### Target lattice parameter a for Ni4B3 (Pnma) and the pressure that yields it

For Ni4B3 (Pnma), the pressure is changed until the lattice parameter a comes to 11.68 Å, within 0.01 Å. Method: PET-OMAD-S. Program: UPET 0.3.1. Runs are available only at 0, 3, 6 and 9 GPa.

Run 1 at 0 GPa gives 11.81 Å. Current value: too high. It is known that pressure usually shortens the lattice parameters. That points to 3 GPa, which gives 11.77 Å. The last two runs, joined by a straight line, point to about 9.7 GPa. The closest available setting is 9 GPa, which gives 11.68 Å. This is within the tolerance. The search ends.

Each run from the text above is listed here in the order it was done.

| pressure (GPa) | a (Å) |
|---|---|
| 0 | 11.81 |
| 3 | 11.77 |
| 9 | 11.68 |